Selecting a crystal from crystals that contain hafnium by its band gap

We search 10 crystals that contain hafnium for a crystal with a band gap of 1.875 eV, accepting deviations up to 0.090 eV. Each candidate is calculated separately with revPBE in GPAW. The following table lists the formation energy of each candidate, as known from earlier calculations.

| candidate | structure | formation energy (eV/atom) |
|---|---|---|
| Hf2ZnSi | P4/mmm | -0.283 |
| HfGeO4 | P-4m2 | -2.096 |
| Hf3AsPS3 | P-6 | -1.059 |
| HfCd2SiO6 | Cm | -1.862 |
| HfO2 | rutile | -3.282 |
| HfTaMo2 | P4/mmm | -0.067 |
| HfSiO4 | Cmmm | -2.637 |
| HfWSi | I4mm | -0.196 |
| HfTiB2 | Pmc2_1 | -0.752 |
| CaHfAl2O6 | P4/mmm | -2.661 |

For crystals that contain hafnium, earlier results indicate that a higher formation energy mostly comes with a smaller band gap, so the next candidate is picked accordingly. For HfTiB2, with which the search opens, the result is 0.000 eV. This is too low, so the next candidate should have a lower formation energy. We choose CaHfAl2O6, whose formation energy is -2.661 eV/atom, and obtain 2.200 eV. The straight line through the last two results hits the target near -2.379 eV/atom in formation energy. Of the crystals left, HfSiO4 is nearest, with -2.637 eV/atom. It comes out at 1.814 eV. This lies within the tolerance around the target of 1.875 eV, so this crystal is the one sought, found after three runs.